We search among 10 crystals that contain zirconium for one with a bulk modulus of 226 GPa. A difference of 6 GPa is allowed. Each candidate is calculated in turn with PET-OMat-S in UPET. Earlier calculations give the volume per atom of each candidate. The table below lists them.

| candidate | volume per atom (Å³) |
|---|---|
| ZrTa2Nb2WN6 (P-6) | 11.77 |
| ZrHf3Mn8 (P3m1) | 14.10 |
| ZrHf2N4 (Pm) | 16.13 |
| ZrTi5N6 (C2/m) | 10.09 |
| ScZr2V (Pmm2) | 21.22 |
| ZrVZn (Imma) | 16.88 |
| Zr2Hf2CN3 (Cm) | 12.14 |
| ZrHf2MoC4 (C2/m) | 12.00 |
| Zr6TiN7 (R-3m) | 11.78 |
| Zr3Hf2N5 (Immm) | 11.94 |

Earlier results hold a useful hint for crystals that contain zirconium. Those with a larger volume per atom tend to have a lower bulk modulus. So the volume per atom guides the search. The search begins with ZrHf2N4, which gives 128 GPa. This is too low. So we pick a crystal with a smaller volume per atom: ZrTa2Nb2WN6, with 11.77 Å³. It gives 280 GPa. Linear estimate puts the volume per atom at about 13.32 Å³, so ZrHf3Mn8 (14.10 Å³) is next. It gives 152 GPa. A linear estimate through the two most recent results gives a volume per atom of about 12.75 Å³. Of the candidates still available, Zr2Hf2CN3 lies nearest at 12.14 Å³, and its result is 237 GPa. After four runs, the search stops. The results and the search rule point to a volume per atom between 12.14 Å³ and 14.10 Å³. None of the remaining candidates lies there. The nearest value came from Zr2Hf2CN3: 237 GPa.